For TaCo3Ru3W (P4mm) we search for the biaxial strain in the (001) plane that gives a density of 13.11 g/cm³ within 0.02 g/cm³. Each run is an optB88-vdW calculation in CP2K. The setup allows runs at -1.5, -0.75, 0, +0.75 and +1.5 % and at nothing in between.

The first run, at 0 %, gives 13.28 g/cm³. The current result is too high. It helps to recall that stretching a crystal usually lowers its density. Following that, we moved to +1.5 %, with a result of 13.10 g/cm³. That meets the target of 13.11 g/cm³ within the tolerance, so no further runs are needed. Interpolation between our runs puts the exact value of 13.11 g/cm³ at roughly +1.417 %.